Which pressure gives Y2GaInS6 (P-6m2) a lattice parameter a of 4.10 Å within 0.01 Å? Calculations with LDA in VASP answer this. The accessible settings are limited to 0, 1.5, 3, 4.5 and 6 GPa.

We start at 0 GPa and obtain 4.19 Å. The value so far is too high. Since pressure usually shortens the lattice parameters, the next run uses 3 GPa, which gives 4.14 Å. The last two runs, joined by a straight line, point to about 5.4 GPa. At 6 GPa, the nearest setting available, the result is 4.10 Å. This is within the tolerance, so the search ends after three runs.